Determination of the biaxial strain in the (0001) plane that gives LaGaO3 (R-3c) the required mean nearest-neighbour distance

The question addressed here is which biaxial strain in the (0001) plane gives LaGaO3 (R-3c) a mean nearest-neighbour distance of 2.0719 Å, with a tolerance of 0.0020 Å. The answer is obtained from PET-OMAD-S calculations in UPET. The set of admissible settings is restricted to -1.5, -0.75, 0, +0.75 and +1.5 %.

The first run, at +1.5 %, gives 2.0887 Å. With the value too high, the relation that stretching a crystal usually moves its atoms apart determines the side on which to continue. The run at 0 % returns 2.0730 Å. With 2.0730 Å at 0 %, the target is reached, and no further runs are required.